For La2MgO4 (I4/mmm), we search for the biaxial strain in the (001) plane that gives a volume per atom of 14.161 Å³ within 0.020 Å³, calculating each setting with LAK in VASP. Keep in mind that calculations are available only at -0.8, 0, +0.8 and +1.6 %, so the answer has to be one of these settings.

We start at +0.8 % and obtain 14.010 Å³. So far the result is too low. Recall that stretching a crystal usually gives it more volume. Following that, we try +1.6 % next and obtain 14.150 Å³. The result lies within the tolerance, and we are done.